**Target mean nearest-neighbour distance among crystals of space group P4mm**

The search covers 11 crystals of space group P4mm, with a target mean nearest-neighbour distance of 1.9632 Å and a tolerance of 0.0200 Å. The mean nearest-neighbour distance of one candidate at a time is calculated with PBEsol in the unnamed plane-wave code. The table below gives the known mean atomic mass of each candidate.

```
candidate  mean atomic mass (u)
Hf2CrWN2                    103
Ga2CoNi                      64
Fe2Co3Ni3                    58
TiSnPb2O6                    68
Mn2Ni3Ir3                   108
TaAlNiCu                     83
CaTi2SnO6                    35
LaYGa4Pt4                   129
TiTaNb2                     104
Al3CuPtRh                    74
Al3NiPtRu                    73
```

The choice of candidates follows a trend seen in earlier results for crystals of space group P4mm, where a higher mean atomic mass mostly goes with a larger mean nearest-neighbour distance. The calculation for Al3CuPtRh, chosen first, gives a mean nearest-neighbour distance of 2.5849 Å. With the result too high, the search turns to a lower mean atomic mass. CaTi2SnO6, with 35 u, gives 1.9527 Å. This lies inside the tolerance, which identifies this crystal as the one sought.